**Screening crystals of space group R3m by their estimated Vickers hardness**

Out of 11 crystals of space group R3m, we look for a crystal whose estimated Vickers hardness comes to 6.12 GPa, allowing 0.10 GPa. Its estimated Vickers hardness is computed candidate by candidate with PET-MAD-S 1.6 in UPET 0.3.1. The bulk modulus of every candidate is already known from earlier calculations, as the following table shows.

| candidate | bulk modulus (GPa) |
|---|---|
| Ga2SbAs | 56.2 |
| In4B3P7 | 84.7 |
| AlGaIn2Sb4 | 45.1 |
| In2SbAs | 48.4 |
| AlGa4As4N | 77.7 |
| Al2In3Sb4P | 49.5 |
| In5Sb4As | 45.8 |
| Al2SbAs | 57.6 |
| GaIn3Sb3P | 48.2 |
| AlGa2InSb4 | 46.8 |
| Si3GeSn2N8 | 237.2 |

Earlier results for crystals of space group R3m show that those with a higher bulk modulus mostly have a higher estimated Vickers hardness as well. This trend guides the choice of which candidate to try next. For the first candidate, Al2SbAs, the estimated Vickers hardness is found to be 4.82 GPa. Since the value lies below the target, we turn to a crystal with a higher bulk modulus, namely AlGa4As4N with 77.7 GPa, and obtain 3.58 GPa. The calculation for AlGa4As4N goes against the rule of thumb, since the result moved away from the target. Other factors besides the bulk modulus matter, but we continue the search. Being below the target, the result points toward a higher bulk modulus, so we calculate In4B3P7 (84.7 GPa) and find 6.10 GPa. This crystal is therefore the one the search was looking for.